Crystals of space group P4/mmm that contain bromine with a chosen formation energy

Search among 14 crystals of space group P4/mmm that contain bromine for a formation energy of −1.002 eV/atom, within 0.030 eV/atom. Each formation energy is calculated separately, with SevenNet-l3i5 in SevenNet.

The table gives the mean atomic mass, known for all candidates.

| candidate | mean atomic mass (u) |
|---|---|
| DyBi2BrO4 | 90.55 |
| Cs2CuPBr6 | 83.98 |
| Mg2SnPBr3 | 62.57 |
| Cs2AuPBr6 | 97.32 |
| CsPbBrCl2 | 98.18 |
| Cs2AgPBr6 | 88.41 |
| CsFeBr4 | 84.73 |
| RbFeBr4 | 76.82 |
| LiCuBr2 | 57.57 |
| CsKSn2Br6 | 88.89 |
| Cs2InPBr6 | 89.10 |
| Cs2HgPBr6 | 97.68 |
| CsPbIBr2 | 125.36 |
| KFeBr4 | 69.09 |

For crystals of space group P4/mmm that contain bromine, a higher mean atomic mass mostly goes with a lower formation energy. We use this to pick the next candidate. Start with Cs2InPBr6. Result: −1.072 eV/atom. The last result is too low. So a crystal with a lower mean atomic mass is next: CsFeBr4, with 84.73 u. It gives −0.883 eV/atom. A straight line through the last two results puts the target at a mean atomic mass of about 87.48 u. Of the candidates left, Cs2AgPBr6 comes nearest, at 88.41 u. It gives −0.985 eV/atom. The tolerance is met, so this is the crystal we wanted.